Goal: which of 16 point defects in crystals that contain molybdenum has a change in volume per atom of 1.77 %, within 0.10 %? Change in volume per atom calculated one candidate at a time, with LDA in SIESTA. Earlier calculations give the distance to the site's neighbours of each candidate. They are listed below.

\begin{tabular}{lrrr}
\hline
candidate & crystal structure & defect & mean distance to neighbours (Å) \\
\hline
KMo3S3 & P6\_3/m & 16.7\% W & 2.6014 \\
ZrHfMo4 & F-43m & 6.25\% Cr & 2.5764 \\
VW2MoS8 & Pmm2 & Re-doped, cell of 24 atoms & 2.3827 \\
MoSe2 & P6\_3/mmc & 12.5\% Au & 2.6727 \\
WMoTe4 & P2\_1/m & 6.25\% Sb & 2.8034 \\
Mo4Se5S3 & P3m1 & 11.1\% P & 2.4324 \\
Mo4Te7Se & Pm & 25\% Al & 2.7431 \\
ReMo3 & P4/mmm & 16.7\% Ta & 2.7012 \\
Ta2Mo2TeS7 & Cm & 14.3\% As & 2.6476 \\
Ta3MoSe8 & Cm & 12.5\% P & 2.4234 \\
W3MoTe4Se4 & Pmm2 & As-doped, cell of 24 atoms & 2.5223 \\
Mo2TeSe2S & P3m1 & 12.5\% As & 2.5048 \\
ZrMo2 & cubic Laves & 12.5\% Hf & 3.1336 \\
WMoTeSe3 & P3m1 & Cr-doped, cell of 24 atoms & 2.4656 \\
TaMoS4 & P-6m2 & 6.25\% As, −1.2\% biaxial strain in the (0001) plane & 2.6203 \\
GaMo2C & P6\_3/mmc & 25\% Sn, +1.2\% biaxial strain in the (0001) plane & 2.9857 \\
\hline
\end{tabular}

Among point defects in crystals that contain molybdenum, earlier results link a larger distance to the site's neighbours to a larger change in volume per atom in most cases. The choice follows this. Began with Ta3MoSe8 with 12.5% P, which gives -0.95 %. Under target, so larger distance to the site's neighbours next. Candidate Mo4Te7Se with 25% Al, distance to the site's neighbours 2.7431 Å. Result: 3.43 %. From the last two results, a straight line points to a distance to the site's neighbours of about 2.6219 Å. Ran TaMoS4 with 6.25% As (2.6203 Å): 0.89 %. Linear estimate for distance to the site's neighbours: 2.6628 Å. MoSe2 with 12.5% Au is closest among those left, with 2.6727 Å. Value 1.81 %. This is the crystal we were looking for. The search ends.